Finding the pressure that gives Ga2InAsP2 (P3m1) a chosen volume per atom

This section determines the pressure that brings the volume per atom of Ga2InAsP2 (P3m1) to 22.10 Å³ within 0.08 Å³. The calculations use PBEsol in Quantum ESPRESSO. The setting must come from the list 0, 2, 4 and 6 GPa, as these are the only values at which a run is possible.

We begin at 0 GPa and obtain 22.64 Å³. The value so far is too high. Since pressure lowers the volume per atom, the next run moves to 2 GPa, which gives 22.06 Å³. This lies within the tolerance, and the search ends after two runs.